### Target band gap within crystals of space group P1

The question is which of 14 crystals of space group P1 has a band gap of 3.098 eV, within 0.200 eV. The band gap is calculated for one candidate at a time with mBJ in VASP. Before these calculations, all structures were relaxed with PBEsol.

The table gives the known mean atomic mass for every candidate.

| candidate | mean atomic mass (u) |
|---|---|
| GaInP2N4O2 | 33 |
| WMo3O12 | 41 |
| Mg2Zn4CdSnO8 | 42 |
| Mg4SiGeSn2N8 | 34 |
| Te4Se5 | 101 |
| ZnBe2Cd3Se6 | 75 |
| ScAl4GaIn2O12 | 32 |
| ZrSi3Sn2O12 | 34 |
| Zn2CdHg7Te10 | 146 |
| Si3GeSeN4O | 31 |
| SiGe3As4O2 | 58 |
| Cs4H4Se3SO16 | 38 |
| SiGeSn2O8 | 39 |
| Na2ZnSnO4 | 37 |

The choice of candidate follows a rule for crystals of space group P1. In earlier results, a higher mean atomic mass mostly came with a smaller band gap.

Candidate one is Zn2CdHg7Te10. The calculated value is 0.558 eV. A result that is too low calls for a lower mean atomic mass. The candidate Te4Se5 has 101 u. It yields 0.262 eV. The result for Te4Se5 moved away from the target. This runs against the rule of thumb. So the mean atomic mass is not all that counts. The search goes on. A result that is too low calls for a lower mean atomic mass. The candidate Mg2Zn4CdSnO8 has 42 u. It yields 1.759 eV. The value is too low. The search moves to a lower mean atomic mass. For Si3GeSeN4O, with 31 u, the result is 4.538 eV. The last two results, joined by a straight line, suggest a mean atomic mass of about 37 u. Among those left, Na2ZnSnO4 (37 u) is closest, and it gives 3.131 eV. The crystal matches the target within the tolerance. No further candidates are needed.